Among 14 crystals of space group R3m that contain selenium, one is sought whose mean nearest-neighbour distance equals 2.8035 Å within 0.0200 Å. Each candidate is calculated in turn with vdW-DF-C09 in SIESTA.

The table lists each candidate together with its mean atomic mass, which is already known.

| candidate | mean atomic mass (u) |
|---|---|
| SnPb4TeSe4 | 139.1 |
| InBiTeSe2 | 121.9 |
| GaSe | 74.3 |
| GeBi2Te2Se2 | 129.1 |
| NbSeS | 68.0 |
| SnSeS | 76.6 |
| Ga2TeSe | 86.5 |
| CoPdSeO | 65.1 |
| ScGeSbSe4 | 79.3 |
| Al2TeSe | 65.1 |
| GeSb2Se4 | 90.3 |
| GeBiSbSe4 | 102.8 |
| Sb2Te2Se | 115.5 |
| GeBi2Te3Se | 136.1 |

The choice is guided by earlier results for crystals of space group R3m that contain selenium, in which a higher mean atomic mass was mostly accompanied by a larger mean nearest-neighbour distance.

The first candidate is CoPdSeO, whose mean nearest-neighbour distance comes out as 2.0645 Å. Since the result is below the target, a crystal with a higher mean atomic mass is chosen next. This is SnPb4TeSe4, whose mean atomic mass is 139.1 u, and its result is 3.0755 Å. A linear estimate from the last two results suggests a mean atomic mass of roughly 119.2 u. The closest remaining candidate is InBiTeSe2 (121.9 u), which yields 2.8994 Å. A straight line fitted to the previous two results reaches the target at a mean atomic mass of about 112.5 u. Of those not yet calculated, Sb2Te2Se (115.5 u) comes nearest and yields 2.9880 Å. The calculation for Sb2Te2Se does not follow the expected trend and takes the result further from the target. This indicates that more than the mean atomic mass is involved, and the search carries on. Because the last result is too high, the search moves to a crystal with a lower mean atomic mass, namely GeBiSbSe4 (102.8 u). The result is 2.8146 Å. Since this result is within the tolerance of the target value, the search among the candidates is complete.